# The maximum atomic spin moment of crystals that contain gadolinium: finding a match to a target

Which of 11 crystals that contain gadolinium has a maximum atomic spin moment of 6.90 μB, within 0.01 μB? The maximum atomic spin moment is calculated with PBE in VASP 6.6.1, one candidate at a time. Earlier calculations give the volume per atom of each candidate:

```
candidate           volume per atom (Å³)
GdAgHgPt (F-43m)                   21.19
GdGa2Fe (Cmmm)                     19.08
Gd4SeSO4 (P2/m)                    17.81
GdGaO3 (R-3c)                      11.58
GdY (R-3m)                         32.43
GdZn (CsCl type)                   23.46
GdCo2Ge2 (I4/mmm)                  16.11
Gd2CuO4 (I4/mmm)                   13.09
GdMn2Sb2 (P-3m1)                   24.95
Gd2ScAlO6 (P4/mmm)                 11.80
GdY2Fe9 (R3m)                      15.21
```

Among crystals that contain gadolinium, a larger volume per atom mostly goes with a larger maximum atomic spin moment, according to earlier results. The search uses this.

1. The first candidate is GdGaO3, with a maximum atomic spin moment of 6.78 μB.
2. The value is too low, so GdAgHgPt is tried next for its larger volume per atom of 21.19 Å³. It gives 6.80 μB.
3. Too low. Moving to a larger volume per atom, the next candidate is GdMn2Sb2 (24.95 Å³), which yields 6.80 μB.
4. That is too low, so a crystal with a larger volume per atom comes next: GdY, with 32.43 Å³. It gives 6.90 μB.

Being close enough to 6.90 μB, this crystal ends the search.